Which of 9 crystals of space group P-6m2 has a mean nearest-neighbour distance of 2.403 Å, within 0.030 Å? The mean nearest-neighbour distance is calculated for one candidate at a time, with MACE-MPA-0 in MACE.

The table lists the candidates with their known mean atomic mass.

| candidate | mean atomic mass (u) |
|---|---|
| Co2Pd | 74.76 |
| Mn2AlAs3 | 60.27 |
| ZnHgS2 | 82.52 |
| Ga3InN4 | 47.50 |
| TaVN2 | 64.98 |
| YSc2BiO6 | 48.38 |
| TiTa8AlC6 | 99.66 |
| TbSnAs | 117.52 |
| Ba2Sn2Te3Se3 | 113.18 |

Earlier results for crystals of space group P-6m2 suggest a rule. A higher mean atomic mass mostly comes with a larger mean nearest-neighbour distance. Candidates were chosen with this in mind.

The search begins with Ga3InN4, which gives 2.042 Å. This is too low. A crystal with a higher mean atomic mass is next. This is Co2Pd, with a mean atomic mass of 74.76 u. It gives 2.518 Å. From the last two results, a linear estimate gives a mean atomic mass of about 68.17 u. The next candidate is TaVN2, with 64.98 u. It gives 2.142 Å. Of the values computed in three runs, the one for Co2Pd (2.518 Å) came closest. By those results and the search rule, the wanted crystal should have a mean atomic mass between 64.98 u and 74.76 u. No untried candidate falls there, so the search ends without a result.